Starting from 10 films that contain oxygen, candidates were calculated one by one with RPBE in GPAW to find one with an electron affinity of 4.719 eV, within 0.060 eV. Relaxed structures were taken from prior PBEsol calculations. Earlier calculations had already given the band gap for every candidate, as shown in the following table.

<table>
<tr><th>candidate</th><th>crystal structure</th><th>film</th><th>band gap (eV)</th></tr>
<tr><td>Zr3Se2O4(100)</td><td>–</td><td>8 Å, Se at the surface</td><td>1.94</td></tr>
<tr><td>Al3InO6(100)</td><td>–</td><td>12 Å, In at the surface</td><td>3.23</td></tr>
<tr><td>Ta2O5(010)</td><td>Pmmn</td><td>19.5 Å</td><td>0.78</td></tr>
<tr><td>MgTa2O6(001)</td><td>P4_2/mnm</td><td>18.4 Å</td><td>2.77</td></tr>
<tr><td>Al3GaO6(100)</td><td>–</td><td>12 Å, Ga at the surface</td><td>3.83</td></tr>
<tr><td>AlInCu2O4(010)</td><td>C2/m</td><td>4.6 Å</td><td>0.43</td></tr>
<tr><td>SiO2(100)</td><td>Pna2_1</td><td>10.2 Å</td><td>2.44</td></tr>
<tr><td>Ga2O3(100)</td><td>C2/m</td><td>6.0 Å</td><td>2.29</td></tr>
<tr><td>LiTaO3(11-20)</td><td>R3c</td><td>7.7 Å</td><td>2.99</td></tr>
<tr><td>Ti2SO3(001)</td><td>–</td><td>9 Å, S at the surface</td><td>1.94</td></tr>
</table>

The choice of the next candidate was guided by earlier results for films that contain oxygen: in these, a larger band gap was mostly found together with a smaller electron affinity. LiTaO3(11-20) was taken as the first candidate. Its electron affinity was 3.868 eV. To raise the value, a smaller band gap was needed. Ti2SO3(001), with a band gap of 1.94 eV, came next and gave 5.112 eV. A linear estimate from the last two results placed the target near a band gap of 2.27 eV. The closest remaining candidate was Ga2O3(100), at 2.29 eV, which gave 4.744 eV. The value was within the tolerance, so this crystal was taken as the result of the search.